Here the strain along [001] under uniaxial stress is varied until the calculated band gap of SrCaZr2O6 (I-42m) lies within 0.01 eV of 3.76 eV. All runs use PBEsol in VASP. The available settings are -2, -1, 0, +1 and +2 %, and runs at any other setting are not possible.

Starting at +2 %, the workflow obtains 3.71 eV. With the starting setting at the edge of what is available and its result below the target, the search can only proceed in one direction. It moves to +1 %, where the calculation returns 3.73 eV. The value approached the target but did not reach it, so the next run is made further along, at −1 %, giving 3.80 eV. From the last two points, a linear estimate places the target at roughly +0.1 %. The run at 0 %, the closest setting on offer, returns 3.77 eV. The value is close enough to the target, and the workflow ends the search at this point.

For reference, the runs described so far are listed below in the order in which they were performed.

```
strain (%)  band gap (eV)
2                    3.71
1                    3.73
−1                   3.80
0                    3.77
```